The task is to find, among 9 crystals of three elements, a crystal whose density is 4.875 g/cm³ within 0.100 g/cm³. Each candidate is computed in turn with PET-OMAD-S in UPET 0.3.1. The table gives the known mean atomic mass of the candidates.

```
candidate	mean atomic mass (u)
Y2AsP (P4/mmm)	71
Zr4ZnAg (Cmmm)	90
Al2In3As5 (Imm2)	77
CoAg2Sn (P4/nmm)	98
Sc4Te2Se (R-3m)	73
Ga5Sb2As3 (Cm)	82
Sc4GaN5 (C2/m)	32
LaGa6Pd (P4/mmm)	83
AlIn2N3 (Cmc2_1)	50
```

For crystals of three elements, a higher mean atomic mass mostly goes with a higher density, as earlier results show. We use this to choose.

Starting with Sc4Te2Se, the calculation gives a density of 5.202 g/cm³. To bring the value down, Y2AsP is calculated (mean atomic mass 71 u, lower): 5.136 g/cm³. Too high, then. Next is AlIn2N3, whose mean atomic mass of 50 u is lower, and it yields 6.082 g/cm³. Contrary to expectation, AlIn2N3 takes us further from the target, a sign that mean atomic mass is not all that counts. We continue searching. To bring the result down, the search picks a crystal with a lower mean atomic mass: Sc4GaN5 (32 u). It gives 4.908 g/cm³. That result matches the target of 4.875 g/cm³, and the search stops after four runs.